To find the biaxial strain in its plane at which the film height of SnS2 (single layer) comes to 2.892 Å, give or take 0.004 Å, I did a series of PBEsol runs in ABINIT 10.8.3. The only settings available for runs are 0, +1, +2 and +3 %.

Starting at 0 %, I get 2.951 Å. The next run uses +2 % and gives 2.893 Å. I chose it because the first run, made at the extreme setting, gave a result that was too high, so only settings on one side were left. That is within the tolerance, so the search ends here.